### Dependence of the lattice parameter a of CuScO2 (R-3m) on the pressure and choice of a working point

We look for the pressure that brings the lattice parameter a of CuScO2 (R-3m) to 3.166 Å within 0.004 Å, calculating with CHGNet 0.3.0 in the chgnet package. Within this protocol, a run can be made at each of 0, 1.5, 3, 4.5 and 6 GPa, and at no setting outside this list.

A first calculation at 0 GPa returns 3.241 Å. The present result is too high, and pressure usually shortens the lattice parameters. This points to 3 GPa as the next setting. There the value comes out at 3.202 Å.

From the last two results a linear estimate of 5.8 GPa follows. The nearest available setting to this is 6 GPa, which gives 3.166 Å. With this the target of 3.166 Å is met within the tolerance, and the search is complete.